## Finding the biaxial strain in the (001) plane that gives SrW2O6 (C2/m) the wanted volume per atom

We want to find the biaxial strain in the (001) plane that brings the volume per atom of SrW2O6 (C2/m) to 13.902 Å³, within 0.020 Å³. The volume per atom is calculated with r2SCAN, using the unnamed code. The available settings are limited to -1.5, -1, -0.5 and 0 %, and no runs are possible between or beyond them.

We start at 0 %, which gives 14.012 Å³. The value so far is too high. Since stretching a crystal usually gives it more volume, the next run moves to -1 %, which gives 13.857 Å³. The straight line through the last two points crosses the target at about -0.71 %. Running at -0.5 %, the closest available setting, gives 13.933 Å³. No available setting meets the tolerance. The target of 13.902 Å³ lies between the results for the neighbouring settings -1 % and -0.5 %, but neither result is close enough. The nearer one is -0.5 %, at 13.933 Å³. A straight line between the two results reaches 13.902 Å³ at about -0.70 %.